This search looked for the share of Ge replaced by Sn that gave Si11Ge3C2 (Cm) a volume per atom of 18.396 Å³, within 0.090 Å³. The volume per atom was calculated with PBE, using SIESTA 5.4.2. For this question, the available settings were 0, 33.3, 66.7 and 100 %, and each run used one of these values.

I started at 66.7 %, which gave 19.589 Å³.

The value was above the target. Since one run could not show the direction, a second run was made at 100 %, which gave 20.245 Å³.

From a straight line through the two most recent runs, the target lay at about 6 %. The next run was made at 0 %, the nearest available setting, and gave 18.399 Å³.

This result was close enough to the target of 18.396 Å³, and the search was stopped after three runs.